### Finding a crystal with a wanted effective electron mass among crystals that contain cadmium

Target: an effective electron mass of 0.191 mₑ, within 0.020 mₑ, among 11 crystals that contain cadmium. Candidates are computed one by one using PBEsol in GPAW.

From earlier calculations, the candidates have the following minimum direct gaps:

| candidate | minimum direct gap (eV) |
|---|---|
| Nb2Cd2O7 (Fd-3m) | 2.4 |
| MgZn4CdTe6 (C2) | 1.2 |
| BeCdSeS (Pmm2) | 1.5 |
| Mg3CdSn2O8 (Imm2) | 2.1 |
| Al3InCd2O8 (Cm) | 1.3 |
| HfCdB2O6 (R-3) | 4.5 |
| ZnCd3Te4 (P3m1) | 0.7 |
| ZnCd3Te4 (Cm) | 0.7 |
| MgCd2SeS2 (Imm2) | 1.5 |
| ZnCdSi2S6 (R3) | 1.5 |
| MgZnCdSe3 (P3m1) | 1.0 |

Following earlier results for crystals that contain cadmium, in which a larger minimum direct gap mostly came with a larger effective electron mass, the choice is made accordingly. We start with MgZn4CdTe6, which gives 0.093 mₑ. Too low. Next is BeCdSeS, with the larger minimum direct gap of 1.5 eV, giving 0.183 mₑ. The result is within tolerance, so this is the crystal sought, and the search ends after two runs.